Among 8 crystals of space group R3, which one reaches a band gap of 0.42 eV, within 0.05 eV? Calculations with rev-vdW-DF2 in VASP 6.6.1 go through them one at a time. Each candidate's formation energy is available from earlier work, summarised here:

```
candidate   formation energy (eV/atom)
NiSnBr6                        -0.7934
NiSnCl6                        -0.9686
MnSiCl6                        -1.1678
CrFeBr3Cl3                     -0.9563
WSiSnO6                        -2.0842
NiSnI6                         -0.5607
CrRuBr3Cl3                     -0.8592
VSb2S6                         -0.4170
```

For crystals of space group R3, earlier data suggest the formation energy and the band gap mostly move in opposite directions: a higher formation energy usually means a smaller band gap. This steers the search.

Candidate one is CrRuBr3Cl3, and it gives 0.00 eV.

That is too low, so a crystal with a lower formation energy is next: MnSiCl6, whose formation energy is -1.1678 eV/atom. It gives 1.60 eV.

By a straight line through the two latest points, the target corresponds to a formation energy of about -0.9402 eV/atom. We pick CrFeBr3Cl3, at -0.9563 eV/atom, and get 0.39 eV.

This crystal meets the target, so the search is done.